Selection of films with (111) faces by ionisation energy

The target is an ionisation energy of 8.375 eV, with a tolerance of 0.100 eV. The candidates are 11 films with (111) faces. The ionisation energy comes from PBEsol calculations in VASP, one crystal at a time. Before these calculations, each structure had been relaxed with PBE. The table lists the band gap of each candidate, taken from earlier calculations.

```
candidate      crystal structure                     film  band gap (eV)
Cs2TeCl6(111)              Fm-3m                   18.7 Å           2.76
SrH2(111)               fluorite                    6.8 Å           1.94
Si(111)                  diamond          9.5 Å, H-capped           1.03
K2PtCl6(111)               Fm-3m                   17.3 Å           1.83
Cu2O(111)                  Pn-3m                    7.5 Å           0.53
Cd3Br2F4(111)                  –  10 Å, Br at the surface           1.95
Mg2Sn(111)          antifluorite                   11.8 Å           0.15
Rb2TeCl6(111)              Fm-3m                   18.3 Å           2.65
CdF2(111)                      –   10 Å, F at the surface           2.98
Cs2SnI6(111)               Fm-3m                    7.0 Å           0.67
Ge(111)                  diamond          6.7 Å, H-capped           0.51
```

For films with (111) faces, the band gap and the ionisation energy mostly rise together. Earlier results show this. The choice of the next candidate follows it.

First candidate: Cs2TeCl6(111), with an ionisation energy of 6.146 eV.

Too low. CdF2(111) is chosen next for its larger band gap of 2.98 eV. The result is 8.315 eV.

This crystal is the one sought. The search ends.